We search for the pressure at which the lattice parameter a of Cd4Te2SeS (Pm) reaches 6.30 Å within 0.01 Å, computing each run with MACE-MPA-0 in MACE. Runs are possible only at 0, 0.5, 1, 1.5 and 2 GPa, and the search therefore stays within this set.

We start at 0 GPa and obtain 6.33 Å.
So far the value is too high. We know that pressure usually shortens the lattice parameters. The next run therefore uses 0.5 GPa and returns 6.30 Å.
This lies within the tolerance, and the search ends after two runs.